Which pressure puts the change in volume per atom of Kr (fcc) where we want it

To find the pressure that brings the change in volume per atom of Kr (fcc) to −38.81 % (within 0.80 %), I ran a series of HSE06+D3 calculations with VASP. Only the following settings are available for the runs: 2, 4, 6 and 8 GPa.

The run at 2 GPa is the starting point, and it yields −30.31 %.

Too high on the first try, and that try was already at one end of the range. So the remaining candidates all lie on one side, and the next run uses 4 GPa, giving −38.65 %.

The result is within the tolerance around the target, which ends the search after two runs.